The goal is a Debye temperature of 481.3 K, within 9.0 K, among 14 crystals that contain ruthenium. We calculate candidates one by one with PBEsol in the unnamed plane-wave code.

For each candidate, we already know the volume per atom from previous calculations. The table collects these values.

```
candidate  structure  volume per atom (Å³)
TaFeRu2      Heusler                14.216
Ti2AlRu         P3m1                15.415
AlRu2Mo3      P4/mmm                14.521
Al2Ru           Fddd                13.701
Ir3RuO8         Immm                10.451
Pt3Ru2          R-3m                14.367
TiRu       CsCl type                14.130
Ti2RuMoN2       Imm2                11.378
HfRu       CsCl type                16.532
Ti2CuRu         P4mm                14.066
Ni7Ru          Fm-3m                10.819
MnCoRuSi       F-43m                11.716
Al2CuRu3      P4/mmm                12.955
In2Ru         P4/mmm                20.716
```

Earlier results for crystals that contain ruthenium show that those with a larger volume per atom mostly have a lower Debye temperature. We use this to guide the choice.

For Ni7Ru, the first candidate, we get 498.0 K. This is too high, so we move to a crystal with a larger volume per atom: Ti2RuMoN2, with 11.378 Å³. It gives 594.2 K. The result for Ti2RuMoN2 runs against the rule of thumb, so other factors besides the volume per atom play a part. We need a lower result, so we take AlRu2Mo3, with a larger volume per atom of 14.521 Å³. The calculation gives 470.6 K. A straight line through the last two results puts the target at a volume per atom of about 14.249 Å³. Of the crystals left, TaFeRu2 comes nearest, with 14.216 Å³. It gives 403.2 K. For TaFeRu2, the value goes the wrong way, which shows that the volume per atom is not all that counts. We need a higher result, so we take MnCoRuSi, with a smaller volume per atom of 11.716 Å³. The calculation gives 521.9 K. Fitting a straight line to the last two results gives about 12.571 Å³ for the volume per atom. The closest candidate left is Al2CuRu3 (12.955 Å³), which yields 488.9 K. The search therefore ends with this crystal as the one we are looking for.